Our question is which of 12 crystals of space group R-3m has a longitudinal speed of sound equal to 3.87 km/s, within a tolerance of 0.10 km/s. We answer it by calculating one candidate at a time, with WC in SIESTA.

We start from earlier calculations, which provide the mean nearest-neighbour distance of each candidate. The following table summarizes them.

| candidate | mean nearest-neighbour distance (Å) |
|---|---|
| Pb2SO | 2.7107 |
| MgPbN2 | 2.3245 |
| CoCu | 2.4658 |
| MgZrN2 | 2.2373 |
| NaSbSe2 | 2.9296 |
| KYS2 | 2.8455 |
| InAgSe2 | 2.8086 |
| LuTeF | 2.6454 |
| LiPd | 2.6139 |
| MgSnN2 | 2.2500 |
| Ta2Al3Co | 2.5897 |
| TiCuO2 | 1.9102 |

Within crystals of space group R-3m, earlier results show that the longitudinal speed of sound is mostly lower when the mean nearest-neighbour distance is larger. This observation guides the choice that follows.

Our starting candidate is KYS2, whose longitudinal speed of sound is found to be 5.25 km/s. We are above the target, so we look for a larger mean nearest-neighbour distance. The choice falls on NaSbSe2, with 2.9296 Å, which gives 3.77 km/s. This is the crystal we were looking for, and the search ends here after two runs.